**What number of layers gives MoS2 (P6_3/mmc) the effective hole mass we want?**

We want the number of layers at which MoS2 (P6_3/mmc) has an effective hole mass of 0.86 mₑ, to within 0.01 mₑ, and we find it with non-SCC DFTB+LJ calculations in DFTB+. For the geometry, an earlier relaxation with rVV10 was used. Runs are possible at 1, 2, 3 and 4 layers, and at no other settings.

The first run, at 4 layers, gives 0.64 mₑ. The opening run sat at one end of the range of settings, and its value was too low. With only one direction left to explore, we move to 3 layers, which produces 0.66 mₑ.

That step went the right way but not far enough, so the next run is at 2 layers, further on. It gives 0.71 mₑ. The value is heading toward the target but falls short, so we push on to 1 layer, which gives 0.86 mₑ. This meets the target of 0.86 mₑ within the tolerance, so no further runs are needed. In all, the search took four runs.